# Adjusting strain along [111] under uniaxial stress to obtain a given uniaxial stress for KCl (CsCl type)

At which strain along [111] under uniaxial stress does the uniaxial stress of KCl (CsCl type) reach -0.3 GPa, within 0.1 GPa? Calculations with rSCAN in VASP are used to answer this. Calculations are available at -2, -1, +1 and +2 % and at no other settings.

Starting at +1 % gives a value of 0.2 GPa. With the current result too high, the next step follows from the fact that more stretching needs more tensile stress. That step is -1 %, and its value is -0.3 GPa. With this result inside the tolerance, the search stops here, having taken two runs.